On the pressure at which As2H2C9S2Cl2 (P-1) attains a set density

Sought: the pressure at which the density of As2H2C9S2Cl2 (P-1) reaches 2.714 g/cm³, within 0.010 g/cm³. This is answered by calculations with r2SCAN+D3(BJ) in the unnamed plane-wave code. Runs are restricted to the settings 0, 0.5, 1 and 2 GPa.

First, 0 GPa is tried, giving 2.424 g/cm³. So far the result is too low. It is known that pressure raises the density. The next setting was therefore 0.5 GPa, which gave 2.519 g/cm³. The last two runs, joined by a straight line, point to about 1.53 GPa. At 2 GPa, the nearest available, 2.716 g/cm³ is obtained. This result lies within the tolerance, so no further runs are needed. Total: three runs.